At which strain along [001] under uniaxial stress does the volume per atom of Ta2O5 (Cmmm) come to 14.396 Å³, within 0.040 Å³? I tried to answer this with PBE calculations in Quantum ESPRESSO. The settings available to me were limited to 0, +1.5, +3 and +4.5 %.

I started at 0 % and got 14.131 Å³.

So far the value was too low. It is well established that stretching a crystal usually gives it more volume, so the next setting to try was +3 %, and it gave 14.502 Å³.

Drawing a straight line through the last two results, I expect the target near +2.1 %. I ran the closest available setting, +1.5 %, and got 14.316 Å³.

Neither +1.5 % nor +3 % comes close enough, even though these neighbouring settings bracket the target of 14.396 Å³. Of the two, +1.5 % gets nearer, with 14.316 Å³. Drawing a straight line between their results, I estimate the target would be reached at about +2.1 %.

I have gathered all of these runs in the table that follows, listed in the order I ran them.

```json
[
  {"strain (%)": 0, "volume per atom (Å³)": 14.131},
  {"strain (%)": 3, "volume per atom (Å³)": 14.502},
  {"strain (%)": 1.5, "volume per atom (Å³)": 14.316}
]
```